### Search over thickness of a film with (001) faces for the target minimum direct gap of SiO2 (P4_12_12)

At which thickness of a film with (001) faces does the minimum direct gap of SiO2 (P4_12_12) reach 3.514 eV, within 0.020 eV? We answer this with PBE+D3(BJ) calculations in SIESTA 5.4.2. Before these calculations, we relax all crystal structures with PBEsol. Our setup supports runs at 5.3, 7, 8.8 and 10.6 Å only.

The search begins at 8.8 Å, with a result of 3.787 eV.
Too high, and with only one run the right direction is unclear, so we probe 10.6 Å, which returns 3.852 eV.
We turn back and run at 5.3 Å, on the other side, which gives 3.523 eV.
With the result inside the tolerance around the target of 3.514 eV, the search finishes after three runs.